# Biaxial strain in the (0001) plane as a control on the minimum direct gap of WTeSe (P-6m2)

Which biaxial strain in the (0001) plane gives WTeSe (P-6m2) a minimum direct gap of 0.968 eV, within 0.020 eV? We answer this with GLLB-SC calculations in GPAW 26.7.0. Before these calculations, we relax the crystal structures with PBE+D3(BJ). We restrict the search to 0, +1, +2 and +3 %, since these are the only settings at which a run is possible.

At +3 %, our first run yields 0.472 eV. Our first choice is the setting at one end of the range, and the result is too low. Only one side is left to search. We continue with +1 %, which gives 0.779 eV.

A straight line through the last two runs reaches the target at about -0.2 %. The nearest available setting is 0 %, which gives 0.957 eV. With this value inside the tolerance, the search is complete after three runs.

We now collect the runs above in one table, keeping the order in which they ran.

```
strain (%)  minimum direct gap (eV)
3                             0.472
1                             0.779
0                             0.957
```